Mean nearest-neighbour distance across crystals that contain hafnium

The aim is a mean nearest-neighbour distance of 2.0185 Å, within 0.0300 Å, among 14 crystals that contain hafnium. Each candidate gets its own MACE-MPA-0 calculation in MACE.

Candidates and their known mean atomic mass:

| candidate | mean atomic mass (u) |
|---|---|
| Hf3V2N5 (Immm) | 70.74 |
| HfSnO4 (P2/c) | 60.20 |
| HfNbCN (P4/mmm) | 74.35 |
| HfTiWC (P-6m2) | 105.55 |
| HfSi6Ge3C4 (R3m) | 43.78 |
| ZrHfTiNbO8 (Pm) | 44.87 |
| Hf2TiNb2N5 (Immm) | 66.07 |
| HfSn (R-3m) | 148.60 |
| SrHfFe2O6 (R3) | 47.38 |
| HfCd4SnO8 (P2/m) | 62.49 |
| HfCoO3 (R3c) | 57.08 |
| Hf2VCo (P4/mmm) | 116.71 |
| Sr2HfPbO6 (Fm-3m) | 65.69 |
| HfSi2N4 (P2_1/m) | 41.53 |

Guiding the choice: in earlier results for crystals that contain hafnium, those with a higher mean atomic mass mostly had a larger mean nearest-neighbour distance.

Starting with HfCoO3, the result is 2.0617 Å. The result lies above the target, so the search moves to a lower mean atomic mass. ZrHfTiNbO8, at 44.87 u, gives 2.0097 Å. That matches the target within tolerance, and the search ends with this crystal.